# A survey of crystals of space group Imm2 for a target Fermi velocity

There are 12 crystals of space group Imm2 to choose from, and the aim is a Fermi velocity of 4.345 ×10⁵ m/s, within 0.070 ×10⁵ m/s. Each candidate's Fermi velocity is computed separately at the PBEsol level in Quantum ESPRESSO 7.5. The mean atomic mass is already known for every candidate and is listed in the following table.

```
candidate  mean atomic mass (u)
TaNbAsP                   94.94
CoNiPt                   104.24
LiIr3                    145.90
Co3Pd                     70.80
TaNbCS                    79.48
CoPdPt                   120.14
TiTaMo2                  105.18
VWN2                      65.70
Ni3Au                     93.26
CoNiRu                    72.90
NbNiPt                   115.56
TaCrN2                    65.24
```

Among crystals of space group Imm2, a higher mean atomic mass has generally gone together with a higher Fermi velocity in earlier results. The search makes use of this. We begin with VWN2, which gives 4.097 ×10⁵ m/s. This is too low, so a crystal with a higher mean atomic mass is taken next: CoNiRu, whose mean atomic mass is 72.90 u. It gives 2.542 ×10⁵ m/s. With CoNiRu, the value has moved in the wrong direction, so factors other than the mean atomic mass must play a part. The search goes on. Being too low, the result points towards a higher mean atomic mass. The choice falls on CoPdPt (120.14 u), which gives 3.536 ×10⁵ m/s. The value lies below the target, and LiIr3, whose mean atomic mass of 145.90 u is higher, is tried next. The result is 4.389 ×10⁵ m/s. As the value lies within the tolerance of the target, this crystal is the one sought, found after four runs.